Among 13 crystals that contain niobium, which one reaches a shear modulus of 152.38 GPa, within 7.00 GPa? Candidates are calculated one by one with PET-OMAD-S in UPET 0.3.1.

From earlier calculations, the formation energy of each candidate is already known:

```
candidate          formation energy (eV/atom)
TiNb2N3 (P-6m2)                         -1.46
Ta2NbSi3C6 (P3m1)                        0.04
Li3NbTe3S (R3m)                         -0.75
TaNbVN3 (P3m1)                          -1.33
NbW2 (I4/mmm)                           -0.04
NbGaGeC (R3m)                            0.28
TaNbC2 (Pmm2)                           -0.26
NbW5 (Cmmm)                             -0.03
NbW3Si8 (P2/m)                          -0.48
NbPt2Si3 (Pmc2_1)                       -0.73
Nb3W2 (Fmmm)                            -0.01
TaNb5P6 (Pmm2)                          -1.08
NbMoCN (P3m1)                           -0.70
```

Among crystals that contain niobium, a higher formation energy mostly goes with a lower shear modulus, at least in earlier results. That is a useful guide here.

1. A first run on Ta2NbSi3C6 yields 81.87 GPa.
2. That is too low, so a crystal with a lower formation energy comes next: NbMoCN, whose formation energy is -0.70 eV/atom. It gives 197.98 GPa.
3. Drawing a straight line through the last two points, the target sits near a formation energy of -0.41 eV/atom. The closest remaining candidate is NbW3Si8 at -0.48 eV/atom, which gives 153.82 GPa.

This crystal matches 152.38 GPa within tolerance, which ends the search.